The maximum atomic spin moment of SrHfTi2O6 (R32) depends on the pressure, and PBE runs in VASP 6.6.1 are used to find where it reaches 0.59 μB, within 0.01 μB. The set of permitted settings is limited to 0, 1.5, 3 and 6 GPa.

The first run, at 6 GPa, gives 0.54 μB.

With the first run at an end of the range and its value too low, only one direction is left to explore. The workflow continues with 1.5 GPa: 0.62 μB.

A straight line through the last two runs reaches the target at about 3.2 GPa. The nearest available setting is 3 GPa, which gives 0.60 μB.

This value is close enough to the target, and the search stops here.

Each run mentioned so far is listed below, ordered by the time it was made.

```
pressure (GPa)	max. spin moment of an atom (μB)
6	0.54
1.5	0.62
3	0.60
```